The aim is to find the pressure at which ScTaO4 (Cmc2_1) has a density of 6.566 g/cm³ (tolerance 0.030 g/cm³). Calculations were run with MACE-MPA-0+D3(BJ) in MACE. The available settings are limited to 0, 3, 6 and 12 GPa.

The first run, at 0 GPa, gives 6.283 g/cm³. The current value is too low, and pressure raises the density. The search therefore continued with 3 GPa, which produced 6.437 g/cm³. Drawing a straight line through the last two results puts the target near 5.5 GPa. At 6 GPa, the nearest setting available, the value is 6.587 g/cm³. The value is accepted, being within the tolerance, and the search ends.